Which of these 11 crystals that contain oxygen comes to a minimum direct gap of 6.49 eV, within 0.10 eV? Each is calculated in turn with HSEsol using VASP 6.6.1. All structures were taken after a relaxation with PBEsol.

The mean atomic mass of each candidate is already known and listed below.

\begin{tabular}{lrr}
\hline
candidate & structure & mean atomic mass (u) \\
\hline
AlInCu2O4 & P-3m1 & 42 \\
ZrGeO4 & P-42\_1m & 38 \\
SiO2 & P4\_12\_12 & 20 \\
MgGeO3 & R-3 & 29 \\
GeO2 & P6\_222 & 35 \\
HfSi3O8 & Cmmm & 33 \\
MgZnO2 & P-4m2 & 30 \\
HfTiSn2O8 & I-42m & 49 \\
NaScO2 & R-3m & 25 \\
YNbO4 & P2/c & 41 \\
NaTa3O8 & Pmmn & 58 \\
\hline
\end{tabular}

For crystals that contain oxygen, previous calculations show a trend: as the mean atomic mass rises, the minimum direct gap mostly falls. A higher mean atomic mass therefore suggests a smaller minimum direct gap. First comes ZrGeO4, whose minimum direct gap is 4.25 eV. The last value is too low. A lower mean atomic mass points to SiO2, at 20 u, which gives 7.38 eV. Based on a straight line through the last two values, the target lies at a mean atomic mass of approximately 25 u. The closest candidate not yet calculated is NaScO2, at 25 u, and its result is 6.52 eV. This result lies within the tolerance, which identifies the crystal being searched for.